The aim here is to find the share of O replaced by S that gives MgO (rock salt) a band gap of 4.7 eV, within 0.1 eV. All runs use PBEsol, in VASP 6.6.1. The calculations cover only the settings 0, 25, 50 and 100 %.

At 50 %, the first run gives 3.1 eV. This lies below the target. To find the direction, a second run is made at 0 %. The result is 4.7 eV. This lies close enough to the target of 4.7 eV. The search stops after two runs.